It is to be determined which of 9 crystals of space group P4/mmm that contain nitrogen reaches a shear modulus of 114.77 GPa, with a tolerance of 3.00 GPa. The calculations are run one candidate at a time in SevenNet, with SevenNet-l3i5.

Values of formation energy, known for each candidate from previous calculations, are summarised in the following table.

```
candidate,formation energy (eV/atom)
YScN2,-1.7524
BaTaNO2,-2.3131
VCrN2,-0.7454
Zr3HfN4,-1.7380
HfV3N4,-1.1583
ScAlN2,-1.4277
Cr2CN,-0.2130
Cr6PdRuN2,-0.2819
TiRuCN,-0.1820
```

Earlier results for crystals of space group P4/mmm that contain nitrogen show that those with a higher formation energy mostly have a lower shear modulus. This was used to guide the choice of candidates. The search is started with VCrN2. Its shear modulus is found to be 51.23 GPa. With the result below the target, BaTaNO2 is calculated next, as its formation energy of −2.3131 eV/atom is lower. This yields 113.65 GPa. With this, the sought crystal is found, and no further candidates were calculated.